This record follows a search for the strain along [1-100] under uniaxial stress that brings the band gap of Al2InAs2P (P3m1) to 0.77 eV, within 0.01 eV. All runs used PBEsol in VASP. Keep in mind that runs exist for -2.25, -1.5, -0.75 and 0 % only.

The first run, at 0 %, gives 0.86 eV. With the first run at the edge of the range and its value too high, there is just one direction left. We continue with −0.75 % and obtain 0.77 eV. The result lies within the tolerance, and no further runs are needed.